**Finding the pressure that gives Ge2Sn3Pb3C4 (P3m1) a chosen lattice parameter c**

At which pressure does the lattice parameter c of Ge2Sn3Pb3C4 (P3m1) reach 19.6720 Å, within 0.0200 Å? Calculations with rev-vdW-DF2 in VASP answer this. A run can be set up at 0, 1.5, 3 and 4.5 GPa, but not at any other setting.

The search starts at 0 GPa. The result is 19.8233 Å. The current result is too high, and pressure usually shortens the lattice parameters. The search therefore continues with 3 GPa, which gives 19.5514 Å. Drawing a straight line through the last two results puts the target near 1.7 GPa. The next run is at 1.5 GPa, the nearest setting available, and gives 19.6789 Å. This is within the tolerance. The search is complete.